We look for the strain along [11-20] under uniaxial stress at which GaSe (P-6m2) has a minimum direct gap of 0.723 eV. A deviation of up to 0.010 eV is accepted. The calculations use PBE+D3 in CP2K. Before these calculations, the structures were relaxed with another method. That method was PBE+D3(BJ). Calculations are available only at -3, -2, -1 and 0 %.

A first calculation at -3 % yields 0.988 eV. With the starting setting at the edge of what is available and its result above the target, the search can only proceed in one direction. It moves to -2 %, where the calculation returns 0.904 eV. A straight line through the two latest runs suggests about +0.2 %. The run is made at 0 %, the closest available setting. It gives 0.729 eV. The result lies within the tolerance. The search took three runs in total.

The runs described above are summarized in the next table. Their order is the order in which they were made.

\begin{tabular}{lr}
\hline
strain (\%) & minimum direct gap (eV) \\
\hline
-3 & 0.988 \\
-2 & 0.904 \\
0 & 0.729 \\
\hline
\end{tabular}